## Finding a crystal with the right effective electron mass among crystals that contain zinc

Here there are 11 crystals that contain zinc, and the goal is the one whose effective electron mass comes to 0.20 mₑ, within 0.01 mₑ. Each candidate is calculated separately with r2SCAN, using VASP. From earlier calculations we already know the minimum direct gap of each candidate, which is listed here:

```
candidate     structure  minimum direct gap (eV)
ZnGeN2             R-3m                     1.54
MgZn4O5          P6_3mc                     1.55
HfZn4SiO8           I-4                     3.10
MgZn2Te3           Imm2                     2.12
ZnCdSe2           P-4m2                     1.29
MgZnO2           Pmc2_1                     2.65
ZnHgS2              R3m                     0.78
MgZn8CdSe10        P3m1                     1.54
ZnGa2In2CdO8         Pm                     1.41
ZnPb2Te2Se         P3m1                     1.20
Zn3CdO4            Amm2                     0.73
```

Among earlier results for crystals that contain zinc, those with a larger minimum direct gap mostly have a larger effective electron mass, so that is what guides the choice here.

1. The first calculation is for Zn3CdO4, and the result is 0.16 mₑ.
2. We're below the target, so we pick ZnPb2Te2Se, whose minimum direct gap of 1.20 eV is larger. That gives 0.20 mₑ.

With that result, close to 0.20 mₑ, this crystal is the one the search was looking for.